# Minimum direct gap among crystals of three elements

The search looked for a minimum direct gap of 1.0 eV, within 0.1 eV, among 12 crystals of three elements. Each candidate was calculated in turn in Quantum ESPRESSO 7.5 at the optB88-vdW level. Before these calculations, all structures had been relaxed with r2SCAN. Each candidate's mean atomic mass had been known before the search and is given here.

```
candidate  structure  mean atomic mass (u)
Zr3HfO8        I-42m                 48.35
CaCN2           R-3m                 20.03
MgCN2           R-3m                 16.08
Cs2ZrCl6       Fm-3m                 63.30
SrCN2           R-3m                 31.91
SnCN2           R-3m                 39.68
Zn2CdTe3      Cmc2_1                104.33
NaAuBr2         R-3m                 94.94
Cs2PdF6        Fm-3m                 54.03
Zn4BeSe5         I-4                 66.54
BaCu2O2     I4_1/amd                 59.28
Cs2PbCl6       Fm-3m                 76.19
```

The choice of candidates followed earlier results for crystals of three elements, in which a higher mean atomic mass mostly came with a smaller minimum direct gap.

The calculation for MgCN2, the starting candidate, gave 4.7 eV. A candidate with a higher mean atomic mass was needed because the result was too high. NaAuBr2, with 94.94 u, gave 1.0 eV. The result for NaAuBr2, 1.0 eV, met the target, so no further candidates were calculated.